The task was to find a crystal with a density of 5.32 g/cm³, within 0.40 g/cm³, among 13 crystals that contain nitrogen. Calculations used r2SCAN+SOC in the unnamed plane-wave code, one crystal after another.

Each candidate came with a known mean atomic mass, shown below.

| candidate | mean atomic mass (u) |
|---|---|
| WN (rock salt) | 98.92 |
| ZrHfNbN3 (P3m1) | 67.44 |
| Hf3N2 (R-3m) | 112.70 |
| CsN3 (I4/mcm) | 43.73 |
| LaN (wurtzite) | 76.46 |
| HfW2N3 (I4/mmm) | 98.03 |
| Ta2V2CN (P3m1) | 81.63 |
| W3N2 (R-3m) | 115.91 |
| HfTaVN3 (P-6) | 75.40 |
| Nb2CN (Imm2) | 52.96 |
| Ga4P3N (Pm-3m) | 48.23 |
| SrTaNO2 (C2/m) | 62.91 |
| ZrMoN2 (P-6m2) | 53.80 |

Among crystals that contain nitrogen, a higher mean atomic mass had mostly gone with a higher density in earlier results. We used this to choose. LaN was calculated first. The density was 5.79 g/cm³. The result was above the target. We chose ZrHfNbN3, whose mean atomic mass was lower at 67.44 u. It gave 9.78 g/cm³. The result for ZrHfNbN3 moved away from the target. This went against the rule of thumb. So mean atomic mass was not all that counted. The search went on. Since the result is above the target, the next candidate was CsN3, with a lower mean atomic mass of 43.73 u. This gave 2.00 g/cm³. We drew a straight line through the last two results. It reached the target at a mean atomic mass of about 53.85 u. The closest remaining candidate was ZrMoN2 (53.80 u). It gave 8.16 g/cm³. Fitting a straight line to the last two results gave a mean atomic mass of about 49.16 u. The next run was on Ga4P3N, with 48.23 u. The value was 5.30 g/cm³. That result lay within the tolerance. This was the crystal looked for, found after five runs.